The task is to find the biaxial strain in the (100) plane at which Si2GeN4 (Pm) has a density of 3.85 g/cm³. A result within 0.01 g/cm³ counts. We use PBE in Quantum ESPRESSO. Our choice is limited to -1.5, -0.75, 0, +0.75 and +1.5 %. Any other setting is outside what we can compute.

We start at 0 %. The result is 3.88 g/cm³. We are too high at the moment. Recall that stretching a crystal usually lowers its density. This points us to +1.5 %, which gives 3.81 g/cm³. A linear estimate from the last two runs puts the target near +0.64 %. We take the closest setting we have, +0.75 %. The result is 3.85 g/cm³. The result lies within the tolerance. The search is over after three runs.